To find the strain along [11-20] under uniaxial stress at which the volume per atom of Al2GaInO6 (R3) comes to 9.711 Å³ (within 0.010 Å³), I did a series of SevenNet-0+D3(BJ) calculations with SevenNet. The setup allows runs at -3, -1.5, 0, +1.5 and +3 %, but not at any other setting.

Starting at 0 %, the calculation gave 9.787 Å³. With the current value too high, and given that stretching a crystal usually gives it more volume, the sensible next step was −1.5 %. It produced 9.734 Å³.

Moving further in the same direction, to −3 %, gave 9.685 Å³. Neither of the adjacent settings −3 % and −1.5 % gets within the tolerance, although 9.711 Å³ lies between what they give. The best of them is −1.5 %, with 9.734 Å³. By linear interpolation the target would be reached at about −2.2 %, which is not one of the available settings.

I have put every run mentioned above into the table below, listed in the order they were carried out.

| strain (%) | volume per atom (Å³) |
|---|---|
| 0 | 9.787 |
| −1.5 | 9.734 |
| −3 | 9.685 |